### A search through crystals that contain indium for a specific shear modulus

We have 10 crystals that contain indium and want the one whose shear modulus is 40.89 GPa, give or take 3.00 GPa. Each candidate is calculated separately with PET-OMAD-S+D3(BJ) in UPET 0.3.1. Here are the volumes per atom of the candidates, taken from calculations done before:

| candidate | structure | volume per atom (Å³) |
|---|---|---|
| AlGaIn4N6 | Pc | 13.70 |
| Y2GaInN4 | P-42m | 15.19 |
| Sc2GaIn2N5 | R3m | 11.11 |
| AlIn3Sb2As2 | Fmm2 | 28.85 |
| Na4VInO6 | Cm | 14.29 |
| ScAl3In4N8 | Pm | 13.11 |
| Sc2AlInN4 | P3m1 | 13.20 |
| AlIn2As3 | C222 | 25.51 |
| YAl2In2N5 | Cm | 13.38 |
| LuInN2 | I4_1/amd | 12.40 |

A rule of thumb from earlier work on crystals that contain indium: where the volume per atom is larger, the shear modulus is mostly lower. This guides the choice here.

The calculation for YAl2In2N5, the first candidate, gives 51.66 GPa.

We are above the target, so I chose Y2GaInN4, which has a larger volume per atom (15.19 Å³). The calculation gives 39.05 GPa.

So this crystal is the one, found after two runs.